Among 10 crystals that contain nickel, the workflow seeks one with a formation energy within 0.080 eV/atom of -1.938 eV/atom, calculating the formation energy with PBEsol in Quantum ESPRESSO for one candidate at a time. The mean atomic mass of each candidate is already known:

```
candidate    structure  mean atomic mass (u)
NiPtRu2          P-6m2                113.98
CoNi2Ru            R3m                 69.35
Ni3Pd             Imm2                 70.62
Sr2Zr2Ni3O8     I4/mmm                 44.12
BaSr3Ni4O8        Imm2                 47.68
NiMo            P4/mmm                 77.32
NiS           P4_2/mmc                 45.38
Co2Ni3Ru3        P-4m2                 74.64
Fe2Ni3Pt3         P4mm                109.13
NiRhRu            I4mm                 87.56
```

The choice is guided by earlier results for crystals that contain nickel: a higher mean atomic mass there mostly comes with a higher formation energy.

First, Fe2Ni3Pt3 is calculated. Its formation energy is -0.137 eV/atom. Since the value is too high, the next candidate is NiS, whose mean atomic mass is lower (45.38 u). Result: -0.395 eV/atom. Too high. A candidate with a lower mean atomic mass is next, Sr2Zr2Ni3O8 (44.12 u), which gives -1.965 eV/atom. This is the crystal being looked for. The search ends after three runs.